Among 11 crystals of space group P3m1 that contain nitrogen, we look for one with a maximum zone-centre phonon frequency without LO shift of 764.9 cm⁻¹, within 20.0 cm⁻¹. The maximum zone-centre phonon frequency without LO shift is calculated for one candidate at a time with LDA in the unnamed plane-wave code. Here is the mean nearest-neighbour distance for each candidate, as found in earlier calculations.

| candidate | mean nearest-neighbour distance (Å) |
|---|---|
| In3BN4 | 1.91 |
| Ga2BiN3 | 2.02 |
| AlBN2 | 1.63 |
| InBN2 | 1.73 |
| ScIn3N4 | 2.11 |
| InAlN2 | 1.96 |
| ScInN2 | 2.09 |
| GaIn3N4 | 2.05 |
| ScAlN2 | 1.92 |
| GaAlN2 | 1.89 |
| VWN2 | 1.87 |

Previous results for crystals of space group P3m1 that contain nitrogen point to a pattern. Those with a larger mean nearest-neighbour distance tend to have a lower maximum zone-centre phonon frequency without LO shift, and this pattern steers the search. Starting with Ga2BiN3, we find a maximum zone-centre phonon frequency without LO shift of 681.7 cm⁻¹. The last result lies below the target, which calls for a smaller mean nearest-neighbour distance. The candidate InAlN2, at 1.96 Å, yields 722.2 cm⁻¹. The result is below the target. Turning to a crystal with a smaller mean nearest-neighbour distance, we pick ScAlN2 (1.92 Å) and get 672.0 cm⁻¹. The result for ScAlN2 moved away from the target, against the rule of thumb, so the mean nearest-neighbour distance is not all that counts. The search goes on. Since the value falls short, the search moves to VWN2, whose mean nearest-neighbour distance of 1.87 Å is smaller. It gives 767.0 cm⁻¹. The value now falls within the accepted range around the target, so this is the crystal the search was after.